**Finding the strain along [001] under uniaxial stress that gives Si2GeO6 (C2) a target transverse strain**

This section searches for the strain along [001] under uniaxial stress at which Si2GeO6 (C2) has a transverse strain of -0.31 %, within 0.03 %. The runs use PBE in VASP 6.6.1. At present, the runs are limited to -1.5, -0.75, +0.75 and +1.5 %.

Starting at -0.75 % gives a value of 0.17 %. It is known that a crystal that is stretched in one direction usually shrinks across it. With the current value too high, the next setting is +1.5 %, and it gives -0.30 %. With the target of -0.31 % met within the tolerance, the search ends.